**Finding the share of P replaced by N that gives Ga4AsP3 (Pmm2) a chosen mean nearest-neighbour distance**

For Ga4AsP3 (Pmm2) I look for the share of P replaced by N at which the mean nearest-neighbour distance comes to 2.21 Å, within 0.02 Å, using PBE calculations in SIESTA. My calculations are limited to the following settings: 0, 33.3, 66.7 and 100 %.

My first calculation is at 100 %. It gives 2.06 Å. My first run used a setting at one end of the range, and the value came out too low. That leaves settings on one side only, so I try 33.3 % next, which gives 2.22 Å. This is close enough to the target of 2.21 Å, and the search ends after two runs. For exactly 2.21 Å, interpolation between the runs gives about 37.5 %.